There are 9 ruthenium-doped crystals that contain silicon to choose from. We want one with a change in volume per atom of 1.623 %, give or take 0.050 %. Each candidate is calculated in turn with MACE-MPA-0 in MACE 0.3.16.

Earlier calculations supply one number per candidate: its distance to the site's neighbours. The table gives these numbers.

| candidate | crystal structure | defect | mean distance to neighbours (Å) |
|---|---|---|---|
| Co4Si3Ge | R3 | Ru-doped, cell of 32 atoms | 2.6077 |
| Zr3Co2Ni2Si5 | Pmm2 | Ru-doped, cell of 24 atoms | 2.5686 |
| MnFe2Si | Heusler | Ru-doped, cell of 32 atoms | 2.4744 |
| CuRh2Si | Heusler | Ru-doped, cell of 32 atoms | 2.5374 |
| HfCo2Si2 | I4/mmm | Ru-doped, cell of 25 atoms | 2.3137 |
| CoNiSi4 | R-3m | Ru-doped, cell of 24 atoms | 2.4121 |
| CoSi | CsCl type | Ru-doped, cell of 32 atoms | 2.4546 |
| WSi2 | I4/mmm | Ru-doped, cell of 27 atoms | 2.6198 |
| FeCo2Si | Heusler | Ru-doped, cell of 32 atoms | 2.5083 |

Earlier results for ruthenium-doped crystals that contain silicon show a pattern. Those with a larger distance to the site's neighbours mostly have a smaller change in volume per atom. This guides the choice of the next candidate. For Ru-doped CoNiSi4, the first candidate, the change in volume per atom is 2.204 %. The result is above the target. We turn to a crystal with a larger distance to the site's neighbours: Ru-doped FeCo2Si, at 2.5083 Å. Its result is 0.888 %. A linear estimate points to a distance to the site's neighbours near 2.4546 Å. The nearest remaining candidate is Ru-doped CoSi, with 2.4546 Å. Its result is 1.671 %. So the search has found its crystal. It took three runs.